The question is at which share of Sb replaced by Si the lattice parameter b of TaNb5Sb6 (Cm) reaches 3.6264 Å, within 0.0050 Å. Calculations with SevenNet-l3i5 in SevenNet are used to answer it. Calculations are available only at 0, 5.56, 8.33 and 16.67 %.

The first setting tried is 8.33 %. It gives 3.6152 Å.

The target lies above this value. A second run at 16.67 % is needed to see which way the value moves. It returns 3.5623 Å.

The last two runs define a straight line that meets the target at roughly 6.6 %. The setting 5.56 % lies closest to this. It gives 3.6287 Å.

This result is within the tolerance. No further run is needed.